## Searching crystals of space group P6/mmm for a target elastic constant C33

The search is for a crystal among 9 crystals of space group P6/mmm whose elastic constant C33 is 83 GPa, within 10 GPa. Candidates are calculated one at a time with PBEsol in SIESTA.

The table below lists the formation energy of each candidate, taken from calculations made earlier.

| candidate | formation energy (eV/atom) |
|---|---|
| LiZnC12 | 0.205 |
| TaB2 | -0.773 |
| ScH2Cl | -1.179 |
| LaH2Cl | -1.202 |
| Pb2Bi | 0.077 |
| CdCu5 | 0.102 |
| LiHgC12 | 0.138 |
| LuH2Cl | -1.218 |
| YH2Cl | -1.276 |

Earlier results for crystals of space group P6/mmm show that those with a higher formation energy mostly have a lower elastic constant C33. This relation guides the choice among the candidates.

For LuH2Cl, the first candidate, the calculated elastic constant C33 is 269 GPa. Too high a result calls for a higher formation energy. The choice falls on TaB2, whose formation energy is -0.773 eV/atom, and it gives 491 GPa. The rule of thumb fails for TaB2, whose result lies further from the target. Other things besides the formation energy matter, and the search continues. To bring the value down, a crystal with a higher formation energy is needed. LiZnC12, with 0.205 eV/atom, gives 27 GPa. By a linear estimate, a formation energy of about 0.087 eV/atom should meet the target. Among the remaining crystals, Pb2Bi lies nearest with 0.077 eV/atom. Its result is 82 GPa. This crystal is therefore the one sought, and the search ends.